### Screening of crystals of two elements by maximum zone-centre phonon frequency without LO shift

Search over 11 crystals of two elements. Target maximum zone-centre phonon frequency without LO shift: 861.08 cm⁻¹ within 20.00 cm⁻¹. Each candidate is a separate PET-OMat-S calculation in UPET 0.3.1.

Table of mean nearest-neighbour distances, one per candidate, from earlier calculations:

```
candidate  structure  mean nearest-neighbour distance (Å)
Si9C              Cm                               2.1878
Nb3W          P4/mmm                               2.8405
GeSe2          I-42d                               2.4010
Cu5Ru           R-3m                               2.3936
SiGe3          P-4m2                               2.4478
CuAg            Pmmn                               2.6779
Ge3N4           P31c                               1.8507
TiO2        I4_1/amd                               1.9495
TiAl2       fluorite                               2.6865
TiZn3          Fm-3m                               2.6895
NbRu          P4/mmm                               2.7631
```

Guide for this search: among crystals of two elements, those with a larger mean nearest-neighbour distance mostly have a lower maximum zone-centre phonon frequency without LO shift. This comes from earlier results. First: Nb3W. Result: 236.42 cm⁻¹. That is too low. Next comes a crystal with a smaller mean nearest-neighbour distance: TiO2, at 1.9495 Å. It gives 605.05 cm⁻¹. The value is too low, so the search moves to a smaller mean nearest-neighbour distance. Ge3N4 has 1.8507 Å, and its result is 849.90 cm⁻¹. The target was 861.08 cm⁻¹. This crystal meets it. No further candidates are needed.